Our task is to find the share of Ge replaced by Si that brings the mean nearest-neighbour distance of Li9Ge4 (P6_3/mmc) to 2.569 Å, within 0.004 Å. Each trial is a calculation with PET-OMat-S, run in UPET 0.3.1. Not every setting can be computed. The runs are limited to 0, 37.5, 62.5, 87.5 and 100 %.

We start at 0 %. The result is 2.602 Å. The first setting tried was the outermost one available. The value it produced was too high. Only one direction is left open. The next run uses 37.5 % and returns 2.567 Å. That is close enough to 2.569 Å, and we can stop here. Between the runs, an interpolation places exactly 2.569 Å at about 35.4 %.